**Candidates among crystals of space group R32 with a prescribed formation energy**

We sought, among 12 crystals of space group R32, one with a formation energy of −1.75 eV/atom, within 0.10 eV/atom. The formation energy was calculated for one candidate at a time, using r2SCAN in the unnamed code. The mean nearest-neighbour distance of each candidate, known from earlier calculations, is listed in the following table.

| candidate | mean nearest-neighbour distance (Å) |
|---|---|
| InPd5 | 2.7830 |
| YTlO3 | 2.2249 |
| HfAl2PbO6 | 1.9704 |
| PtRu5 | 2.6602 |
| NaLiTa2O6 | 2.0188 |
| YInO3 | 2.1820 |
| Zr3TeS2 | 2.6986 |
| NaLiBi2O6 | 2.0768 |
| LaAl2RuO6 | 1.9747 |
| SrSc2ZrO6 | 2.0464 |
| RbLiTa2O6 | 2.1157 |
| SrGeO3 | 2.0237 |

For crystals of space group R32, earlier results indicate that the formation energy is mostly higher where the mean nearest-neighbour distance is larger. This served as a guide in the search.

1. Starting with YInO3, we obtain a formation energy of −2.80 eV/atom.
2. Next, PtRu5 was chosen for its larger mean nearest-neighbour distance of 2.6602 Å, since the previous value was too low. It yields 0.01 eV/atom.
3. Being too high, the value calls for a smaller mean nearest-neighbour distance. For YTlO3, with 2.2249 Å, the result is −2.27 eV/atom.

With the results in hand and the search rule applied, the wanted crystal is expected to have a mean nearest-neighbour distance between 2.2249 Å and 2.6602 Å. Among the candidates not yet tried, none lies in that range, and the search therefore ends here. The closest value was found for YTlO3, namely −2.27 eV/atom.